# Screening of films with (110) faces for a chosen ionisation energy

Target: an ionisation energy of 5.299 eV, within 0.040 eV. Candidates: 10 films with (110) faces. Each is calculated in turn with revPBE in GPAW. The crystal structures had been relaxed with PBE before these calculations.

Input data: the band gap of each candidate, from earlier calculations.

| candidate | crystal structure | film | band gap (eV) |
|---|---|---|---|
| SiO2(110) | C222_1 | 13.2 Å | 1.7 |
| InAgS2(110) | I-42d | 8.4 Å | 1.2 |
| GaP(110) | zinc blende | 11.7 Å | 1.3 |
| CuInS2(110) | I-42d | 7.9 Å | 0.7 |
| GaCuS2(110) | I-42d | 3.8 Å | 2.2 |
| PbTe(110) | rock salt | 9.3 Å | 1.0 |
| Ga2SbP(110) | – | 9 Å, P at the surface | 0.4 |
| GaSb(110) | zinc blende | 13.2 Å | 0.5 |
| CdTe(110) | zinc blende | 4.7 Å | 2.2 |
| AlCuTe2(110) | I-42d | 6.5 Å | 0.4 |

The choice of candidates relies on earlier results for films with (110) faces. There, the ionisation energy mostly rises with the band gap. Those with a larger band gap mostly have a higher ionisation energy.

The first calculation is for CuInS2(110). The result is 4.992 eV. Too low. The next pick is PbTe(110), whose band gap is larger, at 1.0 eV. It gives 4.697 eV. The step to PbTe(110) went the wrong way. The band gap is therefore not the only factor. Since the value is too low, SiO2(110) follows. Its band gap of 1.7 eV is larger. The calculation gives 5.997 eV. A linear estimate from the last two results gives a band gap of about 1.3 eV. The closest remaining candidate is GaP(110), with 1.3 eV. Its result is 5.288 eV. This crystal is the one sought. The search ends after four runs.